Effect of pressure on the mean nearest-neighbour distance of Al4Ni2W3 (C222)

The aim is the pressure giving Al4Ni2W3 (C222) a mean nearest-neighbour distance of 2.5255 Å, within 0.0020 Å, found by PBEsol calculations in GPAW. The runs are restricted to 0, 2.5, 5 and 7.5 GPa.

Initially, at 7.5 GPa, the value is 2.5061 Å.

With the current value too low, the search moves to 2.5 GPa, because pressure usually brings the atoms closer together. This setting gives 2.5221 Å.

Going further in the same direction, the run at 0 GPa gives 2.5319 Å.

No available setting reaches the target of 2.5255 Å. The neighbouring settings 0 GPa and 2.5 GPa give results on either side of it, but neither lies within the tolerance. The closest is 2.5 GPa, with 2.5221 Å, and a straight line between the two results reaches the target at about 1.6 GPa.